We seek the thickness of a hydrogen-capped film with (110) faces that brings the ionisation energy of SiC (zinc blende) to 5.11 eV. The tolerance is 0.01 eV. Calculations use PBE+D3(BJ) in Quantum ESPRESSO 7.5. We used structures relaxed with PBE. Calculations are available only at 4.6, 6.2, 7.7 and 9.3 Å.

We start at 6.2 Å. This gives 5.16 eV. Too high so far. With one run, the way is unclear. We test 9.3 Å, which gives 5.09 eV. The results at 6.2 Å and 9.3 Å lie on either side of the target. A run at 7.7 Å gives 5.11 eV. It matches the target of 5.11 eV within the tolerance. No further runs are needed.